## Which strain along [010] under uniaxial stress gives the uniaxial stress we want for ZnSnAsP (Pmm2)

Goal: find the strain along [010] under uniaxial stress that brings the uniaxial stress of ZnSnAsP (Pmm2) to −0.925 GPa, give or take 0.090 GPa. Method: PBE, code: VASP. Only -1, -0.5, +0.5 and +1 % are available as settings for a run.

At +1 % the result is 0.914 GPa. The current result is too high. It helps to recall that more stretching needs more tensile stress. Following that, we moved to +0.5 %, with a result of 0.464 GPa.

Fitting a straight line to the last two runs gives an estimate of about −1.04 %. We take −1 %, as close as we can get, and obtain −0.967 GPa. This is close enough to the target of −0.925 GPa, and the search stops after three runs.